The aim is to find which of 11 films that contain potassium has a work function of 1.83 eV, within 0.08 eV, calculating one candidate at a time with PBE in VASP.

Each candidate's mean nearest-neighbour distance, taken from earlier calculations, appears in the following table.

| candidate | crystal structure | film | mean nearest-neighbour distance (Å) |
|---|---|---|---|
| KNiS2(001) | C2/c | 5.1 Å | 2.36 |
| KMnP(100) | P4/nmm | 9.5 Å | 2.59 |
| KMg2(110) | – | 11 Å, Mg at the surface | 3.70 |
| K2CuAs(010) | Cmcm | 19.1 Å | 2.83 |
| K3In(111) | – | 12 Å, In at the surface | 3.92 |
| KCO2(010) | Pbam | 5.5 Å | 1.61 |
| KPb2(110) | – | 11 Å, Pb at the surface | 3.28 |
| KAg3Se2(100) | C2/m | 22.6 Å | 2.79 |
| KSb(010) | P2_1/c | 17.7 Å | 3.21 |
| CsK3(111) | – | 12 Å, Cs at the surface | 4.54 |
| KFe2As2(101) | I4/mmm | 3.6 Å | 2.54 |

Guiding the choice is a rule from earlier results for films that contain potassium: as mean nearest-neighbour distance rises, work function mostly falls. For the first candidate, KPb2(110), the work function comes out at 4.28 eV. Since the result is too high, K3In(111) is chosen next for its larger mean nearest-neighbour distance of 3.92 Å, and it gives 2.29 eV. Since the result is above the target, CsK3(111) is chosen next for its larger mean nearest-neighbour distance of 4.54 Å. Its result is 1.82 eV. The search is complete after three runs, since this crystal meets the target.